Calculations with PBE in VASP were used to establish the strain along [001] under uniaxial stress at which BaSrHf2O6 (P4/mmm) attained a uniaxial stress of −3.14 GPa, with a tolerance of 0.30 GPa. The grid of settings comprised -1, -0.5, +0.5 and +1 % only.

The initial setting was +0.5 %, giving 1.45 GPa. Because more stretching needs more tensile stress, and the result up to that point was too high, −1 % was chosen next. It gave −3.14 GPa. With −3.14 GPa at −1 %, the target was reached after two runs.